Aim: to find the biaxial strain in its plane at which the effective electron mass of Mo2Se3S (single layer) reaches 0.477 mₑ, within 0.007 mₑ. Method: PBE calculations in GPAW 26.7.0. Structural relaxation preceded these calculations and was done with r2SCAN. The protocol allows calculations at -1.5, -0.75, 0, +0.75 and +1.5 % and at no intermediate or further settings.

Run 1, at 0 %, gives 0.502 mₑ.

Above target, direction unknown. Second run at -1.5 %: 0.625 mₑ.

The result moved away from the target, so the direction is reversed and +0.75 % is tried, yielding 0.482 mₑ.

That lies within the tolerance, and no further runs are needed.